The question addressed here is what share of Li replaced by Na gives Li2S (antifluorite) a heat capacity at 300 K of 22.60 J/(K·mol of atoms), within 0.20 J/(K·mol of atoms). It is answered by a sequence of PET-OMAD-S calculations in UPET. Calculations are available only at the following settings: 0, 25, 50, 87.5 and 100 %.

A first calculation at 0 % returns 21.50 J/(K·mol of atoms).

At the extreme setting used first, the value was too low. This leaves only the settings on one side to be tried. The run at 50 % gives 24.10 J/(K·mol of atoms).

The straight line defined by the last two runs meets the target at approximately 21 %. The next run is therefore made at 25 %, the nearest available setting, giving 22.71 J/(K·mol of atoms).

This value meets the target of 22.60 J/(K·mol of atoms) within the tolerance, which concludes the search.

The following table records every run discussed here, in the sequence of execution.

| share replaced (%) | isobaric heat capacity at 300 K (J/(K·mol of atoms)) |
|---|---|
| 0 | 21.50 |
| 50 | 24.10 |
| 25 | 22.71 |